We want to find which of 9 films that contain fluorine has a work function of 2.29 eV, within 0.10 eV. We calculate the work function for one candidate at a time with PBEsol in the unnamed code. The table below lists the mean nearest-neighbour distance for each candidate, taken from earlier calculations.

```
candidate	crystal structure	film	mean nearest-neighbour distance (Å)
Rb2AgPdF6(100)	I4/mmm	6.1 Å	2.17
Sr2Fe2Se2OF2(100)	I4/mmm	8.0 Å	2.29
BaAlGeF(101)	P4/nmm	15.5 Å	2.55
MnNiF6(11-20)	R-3	7.4 Å	1.80
Li4VMnO4F2(100)	–	9 Å, Mn at the surface	1.91
RbKRhF6(10-10)	–	10 Å, Rb at the surface	2.11
Cs2NF(100)	Imm2	5.6 Å	2.47
K2RhF6(10-10)	P-3m1	4.9 Å	2.09
Mn3Co3Cl2F10(100)	–	10 Å, Cl at the surface	2.08
```

To choose the next candidate, I rely on earlier results for films that contain fluorine: those with a larger mean nearest-neighbour distance mostly have a smaller work function.

We start with MnNiF6(11-20), whose work function comes out at 7.99 eV. To bring the result down, we look for a crystal with a larger mean nearest-neighbour distance. BaAlGeF(101), at 2.55 Å, gives 2.30 eV. That is close enough to 2.29 eV, and the search ends with this crystal.